At which thickness of a film with (110) faces does the minimum direct gap of Mg2ZnCdO4 (P4mm) reach 2.00 eV, within 0.01 eV? PBEsol calculations in Quantum ESPRESSO answer this. Calculations are available only at the following settings: 4.4, 6.6, 8.8 and 11 Å.

A first run is made at 6.6 Å. It gives 1.93 eV. The value is too low. With only one run the direction is unknown, so a second run follows at 11 Å, giving 1.80 eV. The last step led away from the target. At 4.4 Å, on the other side, the value is 2.00 eV. With this value inside the tolerance, the search is complete after three runs.